The question is which of 12 crystals of space group P-4m2 reaches a minimum optical phonon frequency of 443.35 cm⁻¹ to within 9.00 cm⁻¹. Candidates are calculated one after another with PET-MAD-S 1.6+D3(BJ) in UPET. Below is the known mean atomic mass of every candidate.

```
candidate   mean atomic mass (u)
ZnHgS2                     82.52
GaIn5Sb6                  114.53
Hg2SeS                    128.05
HgZnTe2                   130.29
GePbC2                     75.96
ZnCdTe2                   108.25
GaIn5P6                    69.14
Cd2SeS                     83.96
GaAlN2                     31.18
Zn2SeS                     60.45
In3CuP2Te2                 90.64
AlBN2                      16.45
```

For crystals of space group P-4m2, previous results show that the minimum optical phonon frequency is mostly lower where the mean atomic mass is higher. The next candidate is chosen with this in mind.

1. Zn2SeS is calculated first, giving a minimum optical phonon frequency of 83.12 cm⁻¹.
2. This is too low, so a crystal with a lower mean atomic mass is taken next: AlBN2, with 16.45 u. It gives 448.29 cm⁻¹.

This is the crystal that was sought, and the search ends.